### Share of Ni replaced by Pt as a handle on the maximum zone-centre vibration frequency of CoNi3 (Cu3Au type)

I looked for the share of Ni replaced by Pt that brings the maximum zone-centre vibration frequency of CoNi3 (Cu3Au type) to 231.7 cm⁻¹, within 4.0 cm⁻¹, using PBEsol in the unnamed code. The calculations can only be done at 0, 16.7, 66.7, 83.3 and 100 %. Any answer has to come from that set.

The first run, at 16.7 %, gives 302.2 cm⁻¹.

That's too high, and from one run there's no telling which way to go, so the second run is at 0 %. It gives 302.5 cm⁻¹.

Wrong direction. Going to the other side, at 66.7 %, gives 257.7 cm⁻¹.

Right direction, not enough distance. Going further to 83.3 % gives 239.8 cm⁻¹.

Still not there, though the change went the right way. The next run, at 100 %, gives 229.2 cm⁻¹.

Good enough, as it's inside the tolerance, and the search ends there.